Which of these 11 crystals of space group Cm has a formation energy of -1.5769 eV/atom, within 0.0500 eV/atom? We calculate the formation energy with MACE-MPA-0 in MACE 0.3.16, one candidate at a time.

From earlier calculations we already know the volume per atom of every candidate. These values are collected in the following table.

| candidate | volume per atom (Å³) |
|---|---|
| AlGaIn2Se6 | 25.44 |
| Ga3In3As2P4 | 24.73 |
| Ga3SbAsP | 24.43 |
| AlGa2N3 | 11.36 |
| AlGa2As3 | 23.56 |
| Ca4B3SbO10 | 13.13 |
| Al2GaP3 | 20.89 |
| Li4SiGeS6 | 20.41 |
| ZnCdSn2O6 | 13.58 |
| Si3Ge2SnC2 | 16.19 |
| AlGa2P3 | 20.96 |

Earlier results for crystals of space group Cm suggest a trend: a larger volume per atom usually comes with a higher formation energy. The choice of candidates follows this trend.

We start with Si3Ge2SnC2. Its formation energy is 0.2284 eV/atom. To bring the result down, we pick a crystal with a smaller volume per atom, namely Ca4B3SbO10 at 13.13 Å³. The calculation gives -2.8032 eV/atom. The linear estimate gives a volume per atom of about 14.37 Å³. The nearest candidate left is ZnCdSn2O6, whose volume per atom is 13.58 Å³, and its result is -1.6045 eV/atom. This crystal meets the target of -1.5769 eV/atom within the tolerance, so it is the one we were looking for. The search took three runs.